I wanted to find out which of 8 crystals that contain gallium had a mean nearest-neighbour distance of 2.497 Å, within 0.030 Å. The candidates were calculated one at a time with PET-OMat-S in UPET. The mean atomic mass of each candidate was already known and is listed in the following table.

| candidate | mean atomic mass (u) |
|---|---|
| ScAlGa2N4 (P3m1) | 33.43 |
| GaInAsP (P1) | 72.61 |
| RbGa6Au4 (P-6m2) | 117.43 |
| V3Ga (Pm-3n) | 55.64 |
| Ga2PCl (R-3m) | 51.47 |
| TiAl2GaSb2As2 (P-4m2) | 70.61 |
| AlGa2Fe9 (I4/mmm) | 55.75 |
| Al2GaIn3N6 (P31m) | 46.02 |

Since earlier results for crystals that contain gallium mostly paired a higher mean atomic mass with a larger mean nearest-neighbour distance, this was used to decide which candidate to try.

The first candidate was RbGa6Au4, with a calculated mean nearest-neighbour distance of 2.783 Å. Because the result was too high, the search turned to a lower mean atomic mass. GaInAsP, with a mean atomic mass of 72.61 u, gave 2.478 Å. This identified the crystal that had been sought, so no more candidates were checked.